The question is at which pressure the mean nearest-neighbour distance of Ga2CdS4 (I-4) reaches 2.2786 Å, within 0.0020 Å. Calculations with PET-OMAD-S in UPET answer it. The available settings are limited to 0, 1.5, 3 and 6 GPa.

We begin with a run at 0 GPa. This gives 2.3192 Å.

At this point the value is too high. The relevant fact is that pressure usually brings the atoms closer together. This points to 1.5 GPa as the next setting. The run gives 2.3079 Å.

The last two runs define a straight line. That line meets the target at about 5.4 GPa. The next run is at the nearest available setting, 6 GPa, and gives 2.2782 Å.

The result lies within the tolerance. The search took three runs in total.

All runs from this section appear in the table below. They are given in the order in which they were made.

```
pressure (GPa)  mean nearest-neighbour distance (Å)
0                                            2.3192
1.5                                          2.3079
6                                            2.2782
```